Among 8 crystals of space group R-3m, one with a density of states near the Fermi level of 0.60 states/eV per atom (tolerance 0.01 states/eV per atom) is sought. Candidates are calculated one by one using MS0 in VASP.

Starting point: volume per atom per candidate, from earlier calculations.

| candidate | volume per atom (Å³) |
|---|---|
| TaNiSi4 | 14.634 |
| LaZrN2 | 14.517 |
| Lu2C | 20.414 |
| TiNiSi4 | 14.609 |
| GaIr | 13.976 |
| YZrN2 | 13.135 |
| LuZrN2 | 12.546 |
| Y2C | 23.196 |

In earlier results for crystals of space group R-3m, volumes per atom and densities of states near the Fermi level mostly moved in the same direction: a larger volume per atom, a higher density of states near the Fermi level. This trend guides the selection here.

First candidate: Y2C. Calculated density of states near the Fermi level: 0.69 states/eV per atom. Too high. Moving to a smaller volume per atom, Lu2C (20.414 Å³) is calculated and yields 0.60 states/eV per atom. This crystal meets the target, and no further candidates need to be checked.